Search over the strain along [100] under uniaxial stress for a target density in MgZnO2 (P4/mmm)

For MgZnO2 (P4/mmm), the strain along [100] under uniaxial stress required for a density of 5.22 g/cm³ within 0.01 g/cm³ is located by successive PBE runs in ABINIT 10.8.3. Calculations are available only at the following settings: -4.5, -3, -1.5 and 0 %.

The first run, at 0 %, gives 5.10 g/cm³. The result so far is too low. Given that stretching a crystal usually lowers its density, −1.5 % is chosen next and yields 5.14 g/cm³. Taking the last two results as linear gives about −4.5 % for the target. The nearest available setting is −4.5 %, with 5.21 g/cm³. This lies within the tolerance, and the search ends.